This search goes through 14 films that contain sulfur for an ionisation energy of 8.9 eV, within 0.1 eV. PBE0@PBE calculations in GPAW treat one candidate at a time. Atomic positions and cells were first relaxed with r2SCAN. The table lists the band gap of each candidate, taken from earlier calculations.

| candidate | crystal structure | film | band gap (eV) |
|---|---|---|---|
| Ga2SeS(110) | Pmn2_1 | 10.4 Å | 2.90 |
| Cd4PbS5(010) | C2/m | 3.9 Å | 3.47 |
| CsCSN(100) | Pnma | 4.0 Å | 5.90 |
| KHgS(001) | C2/m | 14.2 Å | 2.38 |
| CaSO4(100) | Cmcm | 3.5 Å | 7.60 |
| La2SO2(10-11) | P-3m1 | 6.2 Å | 5.11 |
| Ag3PS4(100) | Pmn2_1 | 3.8 Å | 3.48 |
| Mg3Se2S(11-20) | P3m1 | 8.3 Å | 4.57 |
| Sn2Pb3S5(010) | C2/m | 5.8 Å | 2.97 |
| HfSnS4(110) | Imma | 10.4 Å | 2.71 |
| BPS4(100) | I-4 | 5.3 Å | 4.10 |
| KInS2(11-20) | R-3m | 7.9 Å | 4.11 |
| Cd2HgTe2S(010) | Imm2 | 6.7 Å | 2.40 |
| Pb2SeS(100) | Pmn2_1 | 8.6 Å | 2.37 |

Earlier results for films that contain sulfur suggest that a larger band gap usually comes with a higher ionisation energy. The search uses this. The search starts with Sn2Pb3S5(010), which gives 5.2 eV. The last result is too low. A larger band gap points to CsCSN(100) (5.90 eV), which gives 7.0 eV. Too low. Next comes CaSO4(100), with a larger band gap of 7.60 eV. Result: 8.8 eV. That matches 8.9 eV within the tolerance. The search stops after three runs.